**Worked example: which pressure yields the wanted lattice parameter a for PdWSeS3 (P3m1)**

Exercise: find the pressure for which the lattice parameter a of PdWSeS3 (P3m1) equals 3.3406 Å to within 0.0030 Å. We use rev-vdW-DF2, as implemented in CP2K. The allowed settings are 0, 1.5, 3 and 4.5 GPa, and no others.

Step 1: run at 1.5 GPa. The value is 3.3798 Å. The value so far is too high. We know that pressure usually shortens the lattice parameters. This tells us which side to search. The next setting is 3 GPa, and it gives 3.3607 Å. A straight line through the last two runs reaches the target at about 4.6 GPa. The nearest available setting is 4.5 GPa. It gives 3.3425 Å. The value matches the target within the tolerance. The search is complete after three runs.